## SnO2 (rutile): band gap against biaxial strain in the (001) plane

Task: find the biaxial strain in the (001) plane at which the band gap of SnO2 (rutile) reaches 1.12 eV, within 0.01 eV. Calculations with revTPSS in VASP 6.6.1. Runs are available only at -3, -2, -1 and 0 %.

Run 1, at -2 %: 1.03 eV.

Below target, direction unknown from one point. Second run at -3 % gives 1.12 eV.

This is within the tolerance around the target of 1.12 eV, so the search ends here after two runs.